In this exercise, we search 12 films with (110) faces for one with an ionisation energy of 4.101 eV, to within 0.100 eV. Each candidate is calculated separately with PBEsol in VASP.

The table below lists the band gap for each candidate, taken from earlier calculations.

\begin{tabular}{lrrr}
\hline
candidate & crystal structure & film & band gap (eV) \\
\hline
MgWO4(110) & I4\_1/amd & 4.8 Å & 3.57 \\
MgZn2CuO4(110) & – & 8 Å, Mg at the surface & 0.51 \\
GaP(110) & – & 8 Å, P at the surface & 1.11 \\
ZnO(110) & zinc blende & 6.5 Å & 1.33 \\
Na2Li3I5(110) & – & 10 Å, Na at the surface & 3.21 \\
LiInSe2(110) & I-42d & 8.4 Å & 1.85 \\
LiAgTe(110) & half-Heusler & 6.9 Å & 0.71 \\
AlAs(110) & zinc blende & 8.1 Å & 1.06 \\
CsKMnH6(110) & F-43m & 6.0 Å & 2.27 \\
Zn2TeSe(110) & – & 8 Å, Te at the surface & 1.65 \\
YSc4AlN6(110) & – & 9 Å, Al at the surface & 0.21 \\
Cs2SnCl6(110) & Fm-3m & 3.7 Å & 3.14 \\
\hline
\end{tabular}

We pick candidates with one trend in mind. In earlier results for films with (110) faces, a larger band gap mostly came with a higher ionisation energy.

The first candidate is MgWO4(110), and its ionisation energy comes out as 7.399 eV.

Since we are above the target, we move to a smaller band gap and try YSc4AlN6(110), with a band gap of 0.21 eV. This gives 4.066 eV.

This lies within the tolerance of the target, so we have found our crystal.